We seek, among 10 crystals of two elements, a crystal whose density equals 3.035 g/cm³ to within 0.200 g/cm³. Each candidate is computed in turn with PBE in VASP 6.6.1.

Below, the candidates are listed with their known mean atomic mass.

| candidate | structure | mean atomic mass (u) |
|---|---|---|
| PtP3 | Cu3Au type | 72 |
| Zn2C3 | P-3m1 | 33 |
| CsLa3 | P6_3/mcm | 137 |
| BeS5 | P6/mmm | 28 |
| K2F | cubic Laves | 32 |
| Pt2W | I4/mcm | 191 |
| BeTe | rock salt | 68 |
| AlP2 | P6_3mc | 30 |
| BaTe | Pmc2_1 | 132 |
| BeS2 | I-42d | 24 |

Guided by earlier results for crystals of two elements, in which a higher mean atomic mass mostly accompanies a higher density, the search picks candidates accordingly.

1. We begin with BeS2, obtaining 2.570 g/cm³.
2. Next is AlP2, whose mean atomic mass of 30 u is higher. Its result is 3.076 g/cm³.

With this, the crystal sought is found after two runs.